The aim is to find the share of Cd replaced by Mg at which the density of CdS (zinc blende) reaches 4.7 g/cm³, within 0.1 g/cm³. This is determined with r2SCAN calculations in the unnamed plane-wave code. Runs are available at 0, 16.7, 66.7, 83.3 and 100 % and at no intermediate or further settings.

The first run, at 66.7 %, gives 3.0 g/cm³. Too low a value was obtained. With only one run the direction is unknown, so a second one is done at 0 %. It gives 4.7 g/cm³. Since this is close enough to 4.7 g/cm³, the search is complete.